**Search over biaxial strain in the (001) plane for the target in-plane stress of HfTiV2O8 (P2)**

The question is which biaxial strain in the (001) plane gives HfTiV2O8 (P2) an in-plane stress of −1.95 GPa, within 0.40 GPa. It was answered by calculations with PBE in VASP. Calculations are available only at the following settings: -1.6, -0.8, +0.8 and +1.6 %.

The search begins at −1.6 %, which gives −4.54 GPa. The value so far is too low. Since more stretching needs more tensile stress, the next setting to try is +0.8 %, which gives 2.05 GPa.

From the last two runs, a linear estimate places the target at about −0.66 %. At −0.8 %, the closest available setting, the result is −2.22 GPa. This is within the tolerance of the target, so the search stops here after three runs.